## Locating the pressure that yields a desired minimum optical phonon frequency for Cs2PbCl6 (Fm-3m)

Using VASP with PBE, we search for the pressure that brings the minimum optical phonon frequency of Cs2PbCl6 (Fm-3m) to 61.48 cm⁻¹ within 1.00 cm⁻¹. Only the settings 0, 1.5, 3 and 6 GPa are admissible for the calculations.

We start at 0 GPa and obtain 33.22 cm⁻¹. The opening run at the edge of the range produced a value that is too low. With one side excluded, the search continues at 3 GPa, which yields 55.78 cm⁻¹. The change was in the right direction but too small. Moving further, to 6 GPa, yields 62.10 cm⁻¹. No further adjustment is required, as this result meets the tolerance. Exactly 61.48 cm⁻¹ would follow at approximately 5.71 GPa, by interpolation between runs.